Dependence of the mean nearest-neighbour distance of MgSiN2 (Pna2_1) on biaxial strain in the (001) plane

The aim is to find the biaxial strain in the (001) plane at which the mean nearest-neighbour distance of MgSiN2 (Pna2_1) reaches 1.841 Å, within 0.001 Å. This is determined with PBE calculations in VASP 6.6.1. Runs are available at -0.8, 0, +0.8 and +1.6 % and at no intermediate or further settings.

The run at 0 % is the first and gives 1.836 Å.

The result so far is too low. Since stretching a crystal usually moves its atoms apart, the next run used +0.8 %, which gave 1.841 Å. Since this is close enough to 1.841 Å, the search is complete.